InP (zinc blende), lattice parameter a. Want 6.1861 Å, within 0.0100 Å. Will scan share of P replaced by As. SevenNet-l3i5 calculations in SevenNet 0.13.0. We can compute at 0, 25, 50, 75 and 100 % and at no other settings.

Started at 25 %. Result: 6.0156 Å. Value too low so far. Direction unknown, so tried 50 %. Got 6.0758 Å. A line through the last two points hits the target near 96 %. Closest option is 100 %. Got 6.1917 Å. 6.1917 Å at 100 %. Close enough to 6.1861 Å. Search finished after three runs.